To find the biaxial strain in the (110) plane at which SrF2 (fluorite) has a band gap of 7.49 eV (within 0.01 eV), I ran a series of rSCAN calculations with Quantum ESPRESSO. These calculations start from structures that had already been relaxed with PBEsol. Runs are only possible at -1.2, 0, +1.2 and +2.4 %, so the answer has to come from one of those settings.

Starting at 0 %, the calculation yields 7.58 eV. The value is above the target. With only one run there is no way to know which direction helps, so a second calculation at -1.2 % follows and yields 7.62 eV. A linear estimate from the last two results points to roughly +2.7 %. Running at +2.4 %, the nearest setting to that, gives 7.39 eV. From a straight line through the last two runs, the target should be met at around +0.8 %. The closest setting is +1.2 %, and it gives 7.49 eV. That meets the target within the tolerance, so we can stop here.